Si3Ge2PbC2 (Cmm2): volume per atom against strain along [001] under uniaxial stress

We look for the strain along [001] under uniaxial stress at which Si3Ge2PbC2 (Cmm2) has a volume per atom of 17.094 Å³. A deviation of up to 0.010 Å³ is accepted. Each run is a GFN1-xTB calculation with tblite. Only the settings -3, -2, -1 and 0 % are available for runs.

The search begins at 0 %, with a result of 17.284 Å³. So far the result is too high. From physics, stretching a crystal usually gives it more volume. The next setting is chosen on the side this points to. −2 % gives 17.152 Å³. From a linear estimate, the target lies at about −2.9 %. We pick −3 %, the nearest available setting, and get 17.091 Å³. The result falls within the tolerance. The search is done, with three runs in total.